**The strain along [010] under uniaxial stress at which KSn2BiO6 (Amm2) attains a given density**

Calculations with SevenNet-0+D3(BJ) in SevenNet serve to find the strain along [010] under uniaxial stress at which the density of KSn2BiO6 (Amm2) equals 6.90 g/cm³ within 0.01 g/cm³. No settings other than -2, -1, 0, +1 and +2 % were accessible to the calculations.

Starting at 0 %, the result is 6.96 g/cm³. Since stretching a crystal usually lowers its density and the present value is too high, +2 % is the natural next setting. It yields 6.90 g/cm³. This is close enough to the target, and two runs suffice.